This search concerns Sn3N4 (P6_3/m) and its volume per atom. The target is 15.86 Å³, with a tolerance of 0.03 Å³. The setting to vary is the biaxial strain in the (0001) plane, and the runs use PET-OMAD-S+D3(BJ) in UPET. Calculations are available only at -3, -2, -1 and 0 %.

A first calculation at 0 % yields 16.30 Å³. The last value was too high. It is known that stretching a crystal usually gives it more volume. We therefore try −1 %. With this setting the result is 16.07 Å³.

A linear estimate from the last two runs puts the target near −1.9 %. The closest setting that can be used is −2 %. The run there gives 15.86 Å³. This value is close enough to 15.86 Å³. The search ends after three runs.